## Matching a wanted volume per atom within crystals of space group P-62m

Which of 10 crystals of space group P-62m has a volume per atom of 36.648 Å³, within 0.900 Å³? The volume per atom is calculated with PET-OMat-S+D3(BJ) in UPET, one candidate at a time. Known mean atomic mass of the candidates:

```
candidate   mean atomic mass (u)
Zn6SeS5                     52.6
Ga3Se3N                     65.7
Ca3Ag3As2P                  69.4
ScB5N6                      15.3
BaCl2                       69.4
BaLiBi                     117.8
Mg6SeS5                     32.1
AlB5N6                      13.8
InB5N6                      21.1
BaNaBi                     123.1
```

Among crystals of space group P-62m, those with a higher mean atomic mass have mostly had a larger volume per atom in earlier results, and the choice of candidates follows this. Ca3Ag3As2P comes first and gives 20.172 Å³. Too low. Next is BaNaBi, whose mean atomic mass is higher at 123.1 u, giving 36.115 Å³. The result is within the tolerance, and this crystal is the one sought.